At which biaxial strain in the (100) plane does the density of ZrGeO4 (Pmn2_1) reach 5.51 g/cm³, within 0.02 g/cm³? Calculations with MS2 in VASP are used to find out. Runs can be done only at -1.5, 0, +1.5 and +3 %, and at no other settings.

We start at 0 %, which gives 5.63 g/cm³. The current value is too high. It is known that stretching a crystal usually lowers its density, so +3 % is the sensible next setting. It gives 5.41 g/cm³. Drawing a straight line through the last two results puts the target near +1.6 %. We run the nearest available setting, +1.5 %, and get 5.52 g/cm³. That is within tolerance of the target, so the search stops here after three runs.